# Searching crystals of space group R3m for a chosen Young's modulus

Candidate by candidate, MACE-MPA-0 calculations in MACE test 12 crystals of space group R3m for a Young's modulus within 8 GPa of 210 GPa.

Each candidate's volume per atom comes from earlier calculations and appears in the table below.

```
candidate    volume per atom (Å³)
TiTaNb2C3                    12.3
GeSn2Pb2                     35.7
Nb3Co7Mo3                    13.1
CuSeCN                       19.8
Co3Cu2Pt3                    13.4
GeS                          21.0
Ge4SeS7                      20.3
GaIn3Sb4                     34.5
HfTi4Cr2N7                    9.7
In2CS                        21.3
CdPbSeS                      25.2
Al3Ga4InAs8                  24.3
```

Among crystals of space group R3m, a larger volume per atom mostly goes with a lower Young's modulus, according to earlier results. The search uses this to pick its next candidate.

1. The search starts with HfTi4Cr2N7. Its Young's modulus is 311 GPa.
2. Too high. We turn to CuSeCN, whose volume per atom is larger at 19.8 Å³, and obtain 27 GPa.
3. A linear estimate from the last two results points to a volume per atom near 13.3 Å³. The closest candidate left is Co3Cu2Pt3, at 13.4 Å³, which yields 213 GPa.

With that, the search finds its crystal and ends.